The target is a band gap of 2.3 eV, within 0.1 eV. There are 12 crystals of space group Cmc2_1 to choose from. Each is calculated in turn with HSE06@PBE in GPAW 26.7.0. The crystal structures were relaxed beforehand with another method, PBEsol. For each candidate, the known mean atomic mass is shown in the table.

| candidate | mean atomic mass (u) |
|---|---|
| RbNaS3 | 40.9 |
| GaB2As3 | 52.7 |
| MgGeO2 | 32.2 |
| CsKS3 | 53.6 |
| In2BN3 | 47.1 |
| NbAlO4 | 30.6 |
| Cs2PbO3 | 86.8 |
| La2SeSO2 | 70.1 |
| Al3Sb2P | 59.2 |
| Al4CO4 | 20.4 |
| HfGeTe4 | 126.9 |
| Zn3Se2S | 64.4 |

Earlier results for crystals of space group Cmc2_1 show a trend. Those with a higher mean atomic mass mostly have a smaller band gap. We use this to guide the choice.

The first candidate is MgGeO2. Its band gap comes out at 2.8 eV. The value exceeds the target. RbNaS3, whose mean atomic mass is higher at 40.9 u, is calculated next. It gives 2.3 eV. This crystal meets the target. The search took two runs.